To find, among 14 crystals of space group P3m1 that contain carbon, the one with a mean nearest-neighbour distance of 2.2014 Å, within 0.0100 Å, I calculated the candidates one by one using PBE in GPAW 26.7.0. The mean atomic mass was known beforehand for all candidates, and I have listed it in the table below.

<table>
<tr><th>candidate</th><th>mean atomic mass (u)</th></tr>
<tr><td>HfTaNbC3</td><td>81.40</td></tr>
<tr><td>Ta2Mo2CN3</td><td>75.98</td></tr>
<tr><td>Si3PbC4</td><td>42.44</td></tr>
<tr><td>TiTaC</td><td>80.28</td></tr>
<tr><td>TiWC</td><td>81.24</td></tr>
<tr><td>ZrSiC2</td><td>35.83</td></tr>
<tr><td>Si3Ge3Sn2C2</td><td>56.36</td></tr>
<tr><td>Al2CS</td><td>24.51</td></tr>
<tr><td>VInSnC</td><td>74.12</td></tr>
<tr><td>TiSiC2</td><td>24.99</td></tr>
<tr><td>Ti3V3Al2C4</td><td>33.20</td></tr>
<tr><td>Zr2Mo3Sn2C3</td><td>74.38</td></tr>
<tr><td>TaWCN</td><td>97.70</td></tr>
<tr><td>HfSiC2</td><td>57.65</td></tr>
</table>

Among crystals of space group P3m1 that contain carbon, a higher mean atomic mass has mostly gone with a larger mean nearest-neighbour distance in earlier results, which helped decide which candidate to try.

My first choice was HfTaNbC3, and its mean nearest-neighbour distance turned out to be 2.2536 Å.

To bring the value down, the next candidate needed a lower mean atomic mass, so I took VInSnC (74.12 u), which gave 2.1624 Å.

From a straight line through the last two results I estimated a mean atomic mass of about 77.23 u, and Ta2Mo2CN3, at 75.98 u, was the closest one still untried. Its result was 2.1998 Å.

That makes this crystal the one being looked for, and the search stops here.